# Finding the biaxial strain in the (001) plane that gives a target mean nearest-neighbour distance for LiBe2SiGe (P4/nmm)

Calculations with PBE in VASP were used to find the biaxial strain in the (001) plane at which the mean nearest-neighbour distance of LiBe2SiGe (P4/nmm) is 2.368 Å, within 0.001 Å. The setting can only take the values -1.5, -1, -0.5 and 0 %.

The initial calculation at 0 % gives 2.376 Å.
The last value is too high, and stretching a crystal usually moves its atoms apart. The next setting is therefore -0.5 %, with a result of 2.372 Å.
A straight line through the last two runs hits the target at about -1.00 %. The nearest available setting is -1 %, which gives 2.368 Å.
That is within the tolerance of the target, so the search stops here after three runs.